Finding the biaxial strain in the (100) plane at which Ba2TiSnO6 (P4/mmm) reaches a target minimum direct gap

To find the biaxial strain in the (100) plane at which the minimum direct gap of Ba2TiSnO6 (P4/mmm) is 1.939 eV, within 0.010 eV, I ran a series of calculations with PBEsol in SIESTA. The settings open to us are -0.8, 0, +0.8 and +1.6 %, and no other values can be run.

To begin with I tried +1.6 %, which gave 1.818 eV. Since the starting run sat at the extreme end of the range and its result was already too low, the search could only move the other way. I tried +0.8 % next and got 1.944 eV. This run, at +0.8 %, gave 1.944 eV, which is close enough to 1.939 eV, and so two runs were enough. Interpolating between the runs, exactly 1.939 eV would be reached at about +0.832 %.